# Search for a target shear modulus among crystals that contain sulfur

Using MACE-MPA-0 in MACE 0.3.16, I went through 15 crystals that contain sulfur one at a time to find one with a shear modulus of 44.50 GPa, allowing 2.00 GPa. The volume per atom of each candidate was already known from earlier calculations:

```
candidate              volume per atom (Å³)
MgZnCd2S4 (P222_1)                   23.788
Mg2HgSeS2 (P3m1)                     25.759
Zn2Cd4Se5S (P3m1)                    27.328
Mg4Se3S (Pm-3m)                      20.084
Ge2SeS3 (Imm2)                       20.682
Pb5SeS4 (R-3m)                       27.844
Ba2ZrTiS6 (Fm-3m)                    24.023
Na2MgSeS (I2_12_12_1)                27.249
Mg2ZnHgTe2S2 (Fmm2)                  28.632
Fe2TeSeS2 (Pm)                       15.968
MgCu2SiSe3S (Cm)                     21.672
ScTiSO6 (P312)                       10.255
Ge3Se2S (P-3m1)                      21.855
Na4Mg2SeS3 (Fmm2)                    26.492
Rb2Y2S3O (Pm)                        25.665
```

For crystals that contain sulfur, a larger volume per atom had mostly gone with a lower shear modulus in earlier results. I chose candidates with that in mind.

I started with Zn2Cd4Se5S, which gave 16.42 GPa.

The result was below the target, so the next candidate needed a smaller volume per atom. I chose Ge2SeS3 (20.682 Å³), which gave 28.51 GPa.

A linear estimate from the previous two results put the target at a volume per atom near 11.892 Å³. Next was ScTiSO6, whose volume per atom of 10.255 Å³ was the closest left, and it came out at 88.71 GPa.

A straight line through the last two results put the target at a volume per atom of about 17.912 Å³. Of the crystals left, Fe2TeSeS2 came nearest (15.968 Å³), and it gave 63.82 GPa.

The last two points, on a straight line, pointed to a volume per atom of about 20.403 Å³. Among the remaining crystals, Mg4Se3S with 20.084 Å³ was closest. It gave 43.66 GPa.

Since that was close enough to 44.50 GPa, this crystal was the one sought.